Candidates for a target band gap among films that contain silicon

Which of 11 films that contain silicon has a band gap of 0.97 eV within 0.10 eV? Candidates are calculated one at a time with r2SCAN in VASP. Candidate mean nearest-neighbour distances from earlier calculations are tabulated below.

```
candidate	crystal structure	film	mean nearest-neighbour distance (Å)
Si2Ge2SnC(11-20)	P3m1	7.6 Å	2.1608
CaLi2SiO4(100)	I-42m	7.6 Å	1.7846
NiIrSi2(100)	Pmn2_1	5.2 Å	2.2885
Ti2Ni2SiGe(010)	P2_1/m	5.5 Å	2.3787
TiTaSi4(100)	C2/m	13.6 Å	2.5273
Si3N4(0001)	P6_3/m	5.9 Å	1.6548
ZrSiGe2O8(010)	Cmmm	9.6 Å	1.8224
HfSiC2(11-20)	R3m	8.3 Å	1.9272
TiSiO4(010)	Cmmm	9.4 Å	1.8169
TiSiGe(010)	Fdd2	8.6 Å	2.5286
Ni2Si(111)	antifluorite	12.1 Å	2.2522
```

The choice of candidate follows a trend seen in earlier results for films that contain silicon. There, a larger mean nearest-neighbour distance mostly comes with a smaller band gap.

1. Starting with NiIrSi2(100), the calculated band gap is 0.00 eV.
2. The result is below the target, so the next candidate has a smaller mean nearest-neighbour distance: HfSiC2(11-20), at 1.9272 Å. It gives 0.95 eV.

This crystal satisfies the requirement, so no further candidates are checked. Total: two runs.